We seek the pressure at which ReSnS4 (P3m1) has a lattice parameter c of 11.2814 Å. A deviation of 0.0200 Å is accepted. The lattice parameter c is calculated with rev-vdW-DF2, using VASP. The choice of setting is limited. A run can be made at 0, 0.5, 1 and 1.5 GPa only.

The first run, at 0 GPa, gives 11.4491 Å. So far the result is too high. It is known that pressure usually shortens the lattice parameters. The search therefore moves to 1 GPa. The value there is 11.2341 Å. Between 0 GPa and 1 GPa the value must pass the target. The setting 0.5 GPa lies in that interval. It gives 11.3317 Å. Neither 0.5 GPa nor 1 GPa gives a result within the tolerance, although the target of 11.2814 Å lies between them. No other setting lies in between. The closest result is 11.2341 Å, from 1 GPa. A straight line between the two points meets the target near 0.76 GPa.